## Finding the share of In replaced by Al that gives In2HgSe4 (I-4) a set volume per atom

We want the share of In replaced by Al at which the volume per atom of In2HgSe4 (I-4) reaches 27.003 Å³, within 0.100 Å³. PET-OMAD-S calculations in UPET 0.3.1 answer this. We restrict the search to the settings we can compute, which are 0, 25, 50, 75 and 100 %.

Run one uses 100 % and yields 25.288 Å³. With the first run placed at the extreme end of the range and its result too low, the search could only move in one direction. 75 % was therefore tried next, giving 25.878 Å³.

We draw a straight line through the last two results. It hits the target near 27 %. We run at 25 %, the closest setting, and get 27.342 Å³. Between 25 % and 75 % the value crosses the target. At 50 %, inside this range, we find 27.072 Å³. The search ends here. 50 % gives 27.072 Å³, which meets the target of 27.003 Å³.